Goal: an electronic permittivity of 7.397, to within 0.100. The candidates are 9 crystals of space group R-3m that contain sulfur. r2SCAN calculations in the unnamed code are run for one at a time.

Below is the band gap of each candidate, taken from earlier calculations.

```
candidate,band gap (eV)
KLuS2,2.702
AlCuS2,1.787
KYS2,2.744
RbLaS2,2.999
NaYS2,2.709
YAuS2,2.139
MgS2,1.359
LiBiS2,1.765
AgGaS2,1.240
```

For crystals of space group R-3m that contain sulfur, earlier results help. When the band gap is larger, the electronic permittivity is mostly lower. The choice follows this trend.

The search begins with NaYS2. It gives 4.739.

Below target, so the search turns to a smaller band gap. MgS2 has 1.359 eV and gives 5.382.

This falls short. A smaller band gap should help, so AgGaS2 is tried. Its band gap is 1.240 eV, its result 7.360.

Close enough. This is the crystal with a result near 7.397, and no more candidates are needed.